Tuning the lattice parameter a of BaS (rock salt) by pressure

Calculations with LDA in Quantum ESPRESSO are used to find a suitable pressure for BaS (rock salt). The target is a lattice parameter a of 6.28 Å. The tolerance is 0.01 Å. Runs are possible only at the following settings: 0, 0.5, 1 and 1.5 GPa.

The starting setting is 1.5 GPa. The calculated value there is 6.23 Å. The value so far is too low. Since pressure usually shortens the lattice parameters, the next setting is taken from the side this points to. That setting is 1 GPa. It gives 6.24 Å. The last step fell short. The search continues past it, at 0.5 GPa. The calculation gives 6.26 Å. A linear estimate from the last two runs puts the target near 0.00 GPa. The closest setting that can be used is 0 GPa. It gives 6.28 Å. The target of 6.28 Å is reached within the tolerance. The search stops after four runs.